## Setting the Poisson's ratio of PtS (P4_2/mmc) by varying the share of Pt replaced by Pd

Which share of Pt replaced by Pd gives PtS (P4_2/mmc) a Poisson's ratio of 0.394, allowing 0.001? The answer comes from calculations with r2SCAN, run in VASP 6.6.1. Runs can only be done at 0, 25, 50, 75 and 100 %. Nothing in between is available.

A first run at 25 % gives a value of 0.391. The value is below the target. To find the direction, a second run is made at 0 %, giving 0.387. The linear estimate from the last two runs puts the target near 44 %. We run at 50 %, the closest setting, and obtain 0.396. The target lies between the results for 25 % and 50 %, two neighbouring settings, but neither result is within the tolerance. The closest is 50 %, with 0.396. A straight line between the two results reaches 0.394 at about 40 %.